Tuning the density of Li3TaTe4O12 (P1) by biaxial strain in the (001) plane

This search aimed to find the biaxial strain in the (001) plane that brings the density of Li3TaTe4O12 (P1) to 5.125 g/cm³, within 0.007 g/cm³. All runs used SevenNet-0 in SevenNet 0.13.0. Runs were only possible at -2.25, -1.5, -0.75 and 0 %.

The search began at 0 %. The result was 5.078 g/cm³.

Because stretching a crystal usually lowers its density and the last result was too low, the next setting followed directly: -0.75 %. Its run gave 5.126 g/cm³. The value was within the tolerance, so we stopped after two runs.